Which strain along [001] under uniaxial stress brings the band gap of AlGaInAs3 (Pmm2) to 0.395 eV within 0.005 eV? PBEsol runs in GPAW decide it. The settings are limited to -0.75, 0, +0.75 and +1.5 %.

Beginning at 0 %: 0.463 eV. Too high. A second run at +0.75 % shows which way to go. It gives 0.431 eV.

A straight line through the last two results points to about +1.59 %. +1.5 % is the nearest setting and gives 0.398 eV. This is within tolerance, and the search ends after three runs.

All runs above are tabulated here in order of execution.

| strain (%) | band gap (eV) |
|---|---|
| 0 | 0.463 |
| 0.75 | 0.431 |
| 1.5 | 0.398 |